## Crystals of space group I-42d screened for a given minimum direct gap

The question was which of 11 crystals of space group I-42d would give a minimum direct gap of 0.86 eV, with a tolerance of 0.10 eV. Candidates were calculated one after the other with GLLB-SC in GPAW 26.7.0. The geometries came from an earlier relaxation with PBEsol.

For all candidates, the mean atomic mass was available in advance, as listed in the following table.

| candidate | mean atomic mass (u) |
|---|---|
| LiAlTe2 | 72.28 |
| SiGe2Sn | 73.01 |
| CuBS2 | 34.62 |
| GaAgTe2 | 108.20 |
| ZnCl2 | 45.43 |
| B2PN | 16.65 |
| LiGaTe2 | 82.97 |
| AlAgTe2 | 97.51 |
| AlAgSe2 | 73.20 |
| LiInTe2 | 94.24 |
| MgGeN2 | 31.24 |

Among crystals of space group I-42d, earlier results indicated that the minimum direct gap was mostly smaller where the mean atomic mass was higher. The search was guided by this.

The search began with AlAgSe2. Its minimum direct gap was calculated as 2.49 eV.

That was too high, so a crystal with a higher mean atomic mass came next: AlAgTe2, whose mean atomic mass was 97.51 u. It gave 2.28 eV.

With the result too high, we chose GaAgTe2, whose mean atomic mass of 108.20 u was higher. Its calculation gave 0.82 eV.

That result matched 0.86 eV within the tolerance, so the search stopped after three runs.